Search among crystals of space group P-6 for a given elastic constant C13

Among 10 crystals of space group P-6, one with an elastic constant C13 of 32.9 GPa within 4.0 GPa is sought. PET-OMat-S calculations in UPET, one candidate at a time. Below are the volumes per atom of all candidates, as calculated earlier.

```
candidate   volume per atom (Å³)
Zr5HfO6                   12.826
ZrTa2N3                   12.094
CdW6PbSe6                 22.207
Si3Ge3P8                  22.972
Ba3Sr3V2N6                22.977
TiPt6Si2                  15.195
Ba2MgTe3                  52.438
Ta2NbP3                   18.047
Ca2AlCd2As                24.319
TaAlN2                    10.762
```

Among crystals of space group P-6, those with a larger volume per atom have mostly had a lower elastic constant C13 in earlier results, which guides the search.

1. For TaAlN2, the first candidate, elastic constant C13 is 100.9 GPa.
2. The result is too high, which points to a larger volume per atom. The next candidate is therefore Ca2AlCd2As, with a volume per atom of 24.319 Å³, and it gives 33.5 GPa.

Match found after two runs: this crystal meets 32.9 GPa within tolerance.